## GeSb2Te3Se (Imm2): pressure required for a target lattice parameter b

The aim is the pressure that brings the lattice parameter b of GeSb2Te3Se (Imm2) to 6.049 Å, within 0.007 Å. Calculations with PET-OMat-S in UPET answer this. Calculations are available only at 0, 1, 2 and 3 GPa.

The first run, at 1 GPa, gives 6.089 Å. The value so far is too high. Since pressure usually shortens the lattice parameters, the next setting is 2 GPa, which gives 6.044 Å. This is within tolerance of the target, and the search ends. Between the runs, interpolation gives about 1.89 GPa for exactly 6.049 Å.